The target is a band gap of 2.7 eV, within 0.2 eV, and the candidates are 9 crystals that contain oxygen. Calculations with r2SCAN+D3(BJ) in VASP are run for one candidate after another. The crystal structures used here were relaxed beforehand with PBE.

The search is guided by the mean atomic mass, which is known for each candidate and listed here.

| candidate | structure | mean atomic mass (u) |
|---|---|---|
| ZnCd3O4 | P-43m | 58.3 |
| Sr2I2O | Cmmm | 89.0 |
| ZnIn4CdO8 | F-43m | 54.6 |
| K2CO3 | C2/c | 23.0 |
| MgGeO3 | C2/c | 29.0 |
| Ca2SiCO6 | R32 | 21.6 |
| CuO | P4_2/mmc | 39.8 |
| CdSiO3 | R32 | 37.7 |
| RbLi3O2 | P-3m1 | 23.0 |

The choice of candidates is guided by earlier results for crystals that contain oxygen: there, a higher mean atomic mass mostly comes with a smaller band gap.

The search begins with MgGeO3, which gives 3.2 eV.

The result is above the target. The search therefore moves to a crystal with a higher mean atomic mass, CuO (39.8 u), which gives 0.0 eV.

The last two results, joined by a straight line, meet the target at a mean atomic mass of about 30.7 u. Of the remaining crystals, CdSiO3 (37.7 u) is closest. It gives 2.1 eV.

The search ends here without a match. Judging by the results so far and the rule that guided the search, the wanted crystal should have a mean atomic mass between 29.0 u and 37.7 u, yet none of the untried candidates falls in that range. The closest result came from MgGeO3, at 3.2 eV.